Which of the 11 crystals that contain magnesium reaches a minimum direct gap of 3.33 eV, within 0.09 eV? The candidates are calculated in turn with WC, using GPAW 26.7.0.

For each candidate, the mean nearest-neighbour distance has already been calculated. These values are collected in the following table.

```
candidate,structure,mean nearest-neighbour distance (Å)
Ca2MgTe3,P-3m1,3.06
Mg3HgSe2S2,P3m1,2.50
KMgAs,P4/nmm,2.96
MgF2,rutile,1.99
Mg2HgTe2Se,I-4m2,2.70
MgAl2S4,spinel,2.41
MgTiO3,cubic perovskite,2.06
Mg3Sb2,P-3m1,2.87
Mg3ZnO4,Pm-3m,2.12
Mg2SeS,P-4m2,2.49
Mg3P2,P-3m1,2.58
```

Since earlier results for crystals that contain magnesium show that a larger mean nearest-neighbour distance mostly comes with a smaller minimum direct gap, the candidates are chosen with this in mind.

1. We begin with Mg2SeS, which gives 2.69 eV.
2. Too low. We move to a smaller mean nearest-neighbour distance and take Mg3ZnO4, whose mean nearest-neighbour distance is 2.12 Å. The result is 3.35 eV.

With this value the target of 3.33 eV is met within the tolerance, and this crystal is taken as the one sought.